The question here is what biaxial strain in the (0001) plane brings the minimum direct gap of HfSiC2 (R3m) to 1.27 eV, to within 0.01 eV. Calculations with WC in ABINIT answer it. The geometries used here were relaxed with PBE first. The settings we could run are 0, +0.75, +1.5 and +2.25 %. Nothing in between was computed.

Starting at 0 % gives 1.21 eV. First run: an extreme setting, and the value is too low. There is nothing further out in that direction, so the search moves the other way. +1.5 % gives 1.27 eV. Good enough. The search ends here, after two runs in total.